This search finds the strain along [001] under uniaxial stress for which Nb2O5 (C2/m) reaches a volume per atom of 13.803 Å³, with a tolerance of 0.010 Å³. Runs use HSE06 in the unnamed plane-wave code. Calculations can be set up at -3, -2, -1 and 0 % and at no other settings.

The search begins at 0 %, with a result of 13.903 Å³.

The current value is too high, and stretching a crystal usually gives it more volume. The search therefore moves to −2 %. The result there is 13.710 Å³.

A straight line through the last two runs reaches the target near −1.0 %. The nearest available setting, −1 %, gives 13.806 Å³.

That meets the target within the tolerance. The search stops here after three runs.

Below, the runs appear in the order in which they were made, with their results.

| strain (%) | volume per atom (Å³) |
|---|---|
| 0 | 13.903 |
| −2 | 13.710 |
| −1 | 13.806 |